Runs with PET-OMat-S in UPET were carried out on Co4Ni3Cu5 (Pmm2) to find the share of Ni replaced by Pt that gives a Debye temperature of 407.6 K, within 5.0 K. For this question, results can be obtained at 0, 33.3, 66.7 and 100 % only.

A first run was made at 100 %, giving 307.2 K. As the value from the first run, made at the edge of the available settings, was too low, only settings on one side are left to be considered. The run with 66.7 % gives 336.7 K. The next run was made further along, at 0 %, because the last step had not gone far enough. It gave 410.0 K. The value is accepted, since it falls within the tolerance of the target. The search ends after three runs.

All runs described above are listed below in the order in which they were carried out.

```
share replaced (%),elastic Debye temperature (K)
100,307.2
66.7,336.7
0,410.0
```